**Selecting, from crystals that contain copper, a crystal of given maximum zone-centre phonon frequency without LO shift**

Which of 10 crystals that contain copper has a maximum zone-centre phonon frequency without LO shift of 2348.9 cm⁻¹, within a tolerance of 20.0 cm⁻¹? To answer this, the maximum zone-centre phonon frequency without LO shift of individual candidates is calculated in turn with N12 in VASP. For each candidate, the mean nearest-neighbour distance has been determined in previous calculations, as summarised in the table below.

| candidate | mean nearest-neighbour distance (Å) |
|---|---|
| CuBC4N4 (P-43m) | 1.266 |
| Cu2ZnSnS4 (I-42m) | 2.310 |
| BeCu3O4 (P-43m) | 1.745 |
| InCuSe2 (I-42d) | 2.466 |
| BeCu3Te4 (P-43m) | 2.437 |
| InCuSe2 (P3m1) | 2.472 |
| Cu3Pd (I4/mmm) | 2.593 |
| NiCuPdSb (Pmmm) | 2.651 |
| MgCu2GeSe4 (I-42m) | 2.418 |
| InNiCuPd (Pmmm) | 2.653 |

Earlier results for crystals that contain copper show that those with a larger mean nearest-neighbour distance mostly have a lower maximum zone-centre phonon frequency without LO shift. This tendency guides the choice of candidates here.

1. Starting with BeCu3Te4, the calculated maximum zone-centre phonon frequency without LO shift is 499.1 cm⁻¹.
2. Since the result falls short of the target, the next candidate is chosen with a smaller mean nearest-neighbour distance. This is CuBC4N4, with a mean nearest-neighbour distance of 1.266 Å, and its calculation yields 2361.6 cm⁻¹.

With this result, the crystal sought has been found, the target of 2348.9 cm⁻¹ having been met after two runs.